For ReTeS (P-6m2), we search for the pressure that gives a change in volume per atom of -6.2 % within 0.4 %. The runs use PBE+D3(BJ) in GPAW. Calculations are available only at 2, 4, 6 and 8 GPa.

The search begins at 2 GPa, with a result of -3.3 %.

The search began at an end of the available settings. That result exceeds the target. The next candidate is 6 GPa, on the only side left. It yields -8.3 %.

A linear estimate from the last two runs gives about 4.3 GPa. We run at 4 GPa, the closest setting, and obtain -6.1 %.

It matches the target of -6.2 % within the tolerance. No further runs are needed.